Our question is simple to state: what share of Mg replaced by Ca brings the mean nearest-neighbour distance of MgSe (wurtzite) to 2.586 Å, to within 0.005 Å? Calculations with r2SCAN in the unnamed plane-wave code will tell us. Runs are available at 0, 25, 50, 75 and 100 % and at no other settings.

To begin, we try 100 %. The result is 2.890 Å. The value from the first run, made at the end of the range, is too high. The remaining settings all lie on one side, so 75 % comes next. It yields 2.785 Å.

A linear estimate from the last two runs points to about 28 %. The nearest setting available is 25 %, and there the result is 2.599 Å. We moved in the right direction, just not far enough. At 0 % we get 2.574 Å. The search ends without a match. The settings 0 % and 25 % sit next to each other, and the target of 2.586 Å falls between their results, yet both miss the tolerance. Of the two, 0 % comes closest with 2.574 Å. If we draw a straight line between the two results, it meets the target at roughly 12 %.

For reference, here are all the runs from this section, in the order they were carried out.

```
share replaced (%)  mean nearest-neighbour distance (Å)
100                                               2.890
75                                                2.785
25                                                2.599
0                                                 2.574
```